**Biaxial strain in its plane and the density of states near the Fermi level of TaMoTeSe3 (single layer)**

This part of the data set records a search for the biaxial strain in its plane that brings the density of states near the Fermi level of TaMoTeSe3 (single layer) to 0.44 states/eV per atom, to within 0.01 states/eV per atom, using calculations with r2SCAN in VASP. Because runs are possible only at -2, -1, 0, +1 and +2 %, any setting outside this list lies beyond what the data set can address.

At 0 %, the starting point, the calculation yields 0.47 states/eV per atom.
The result is too high, but one run cannot show which way the setting should change, so the next calculation is done at -1 %. It gives 0.50 states/eV per atom.
According to a linear estimate based on the last two runs, the target is reached at about +1.0 %. The nearest available setting is +1 %, where the result is 0.46 states/eV per atom.
A straight line through the last two runs reaches the target at about +2.0 %. The nearest available setting is +2 %, and the run there gives 0.44 states/eV per atom.
With this the search was complete, since the result is within the tolerance.